## Finding a crystal of a chosen density of states near the Fermi level among crystals of space group R3m

Which of 12 crystals of space group R3m has a density of states near the Fermi level of 0.176 states/eV per atom, within 0.030 states/eV per atom? Candidates are calculated one after another with LDA, run in VASP.

Known volume per atom of the candidates, from previous calculations:

| candidate | volume per atom (Å³) |
|---|---|
| GePb5C4 | 20.2 |
| TaNbCN | 10.7 |
| TaVSiC | 12.4 |
| B4Sb2AsN | 13.8 |
| Ga3BSb4 | 25.2 |
| Ge3Sn | 25.4 |
| Ga2SbP | 23.6 |
| Ta2V2SiC3 | 11.1 |
| Al3BSb4 | 26.0 |
| CoSnSb2 | 26.6 |
| CrCuSe2 | 17.7 |
| Li2Zn2GaSb | 17.5 |

Among crystals of space group R3m, a larger volume per atom has mostly gone with a lower density of states near the Fermi level in earlier results. The choice is guided by this. For Ga3BSb4, taken first, the density of states near the Fermi level is 0.038 states/eV per atom. To bring the result up, Ga2SbP is calculated next, with a smaller volume per atom of 23.6 Å³. It gives 0.040 states/eV per atom. Since the last value falls short of the target, a candidate with a smaller volume per atom is chosen. CrCuSe2 (17.7 Å³) gives 0.294 states/eV per atom. From a straight line through the two latest results, a volume per atom of about 20.4 Å³ is expected to meet the target. GePb5C4, with 20.2 Å³, is nearest among the remaining ones. Result: 0.185 states/eV per atom. The crystal sought has been found.